Calculations with EAM in LAMMPS are used to identify which of 16 crystals of space group P4mm has a Debye temperature of 326.58 K, within 5.00 K. The candidates are treated one at a time. Prior to the search, the mean atomic mass of each candidate is known. These values are given below.

```
candidate   mean atomic mass (u)
Co3Ni3Cu2                  60.00
FeNi3Pd2                   74.13
FeCo2Pd                    70.03
Fe2CoNi                    57.33
CoCuAg2                    84.55
Co2CuAg                    72.32
Co3Cu3Pt2                  94.70
FeCo2Ni3                   58.30
Ni3PdPt4                  132.85
CoNiCuPt                   94.06
TiTaMo2                   105.18
Co3Pd3Pt2                 110.78
Co3Ni3Pt2                  92.88
Fe6Co6NiPt                 67.32
CoNi4Pd2Pt                 87.70
CoNiCu2                    61.18
```

Within crystals of space group P4mm, earlier results show a lower Debye temperature mostly accompanying a higher mean atomic mass, which guides the selection.

The first crystal calculated is CoCuAg2, with the result 281.19 K. As the value falls short of the target, the next candidate is chosen with a lower mean atomic mass. This is Fe6Co6NiPt (67.32 u), which yields 390.40 K. A straight line through the last two results puts the target at a mean atomic mass of about 77.39 u. Of those left, FeNi3Pd2 comes nearest (74.13 u), and it gives 326.57 K. The result matches the target of 326.58 K, so this is the crystal that was looked for.